The 13 crystals of space group P3m1 considered here are calculated one at a time with PET-MAD-S 1.6 in UPET, until one gives a bulk modulus of 56.8 GPa within 7.0 GPa. For each candidate, the mean nearest-neighbour distance has already been calculated. The values are as follows.

```
candidate    mean nearest-neighbour distance (Å)
HfNbSi                                     2.572
Ga2InP3                                    2.387
AlGa2N3                                    1.917
Ga5InSb4As2                                2.570
AlInP2                                     2.415
Hg4Te2SeS                                  2.697
Cd2HgTe3                                   2.838
Sc2GaN3                                    2.027
AlGa4In3As8                                2.486
HfTiNbN3                                   2.173
AlGaAg2Te4                                 2.642
KTiTlF6                                    2.091
TaSiC2                                     1.957
```

In earlier results for crystals of space group P3m1, those with a larger mean nearest-neighbour distance have mostly shown a lower bulk modulus. The search makes use of this. Starting with AlInP2, one obtains 72.2 GPa. The result exceeds the target. The next candidate is therefore AlGa4In3As8, whose mean nearest-neighbour distance is larger at 2.486 Å, and it yields 60.2 GPa. This crystal meets the target within the tolerance and is the one sought, found after two runs.